Here we search for the biaxial strain in the (001) plane that gives C (diamond) a volume per atom of 5.67 Å³, within 0.01 Å³. Each run is a calculation with PET-MAD-S 1.6 in UPET. Only the settings -0.5, 0, +0.5 and +1 % can be used for the runs, so we have to pick from this list.

The first run, at 0 %, gives 5.62 Å³.
The current result is too low. We can use what we know, namely that stretching a crystal usually gives it more volume, to pick +0.5 % as the next setting. It gives 5.67 Å³.
This is close enough to 5.67 Å³: +0.5 % gives 5.67 Å³. In total, we made two runs.